The goal is a band gap of 3.744 eV for Al3GaO6 (Cm), give or take 0.006 eV. The question is what strain along [001] under uniaxial stress gets there. We use PBEsol calculations in Quantum ESPRESSO 7.5 to find out. Runs were possible at a fixed set of settings only. These were -0.8, 0, +0.8 and +1.6 %.

We start at 0 %. The result is 3.827 eV. The result is above the target. We need a second point to learn the direction. At −0.8 %, we get 3.866 eV. A linear estimate puts the target at roughly +1.70 %. We try +1.6 %, the nearest setting, and get 3.744 eV. That is within the tolerance, and the search ends.